For BN (zinc blende), the thickness of a film with (110) faces giving a mean nearest-neighbour distance of 1.5088 Å, within 0.0030 Å, was sought. The runs used PBEsol in VASP 6.6.1. Runs were available for 3.8, 7.6, 11.5 and 15.3 Å, and only for these.

Starting at 3.8 Å, the calculation returned 1.4829 Å.

With the first run at the end of the range and its value too low, only one direction was left to search. The run at 7.6 Å followed and returned 1.5103 Å.

Since this met the target within the tolerance, the search was complete after two runs.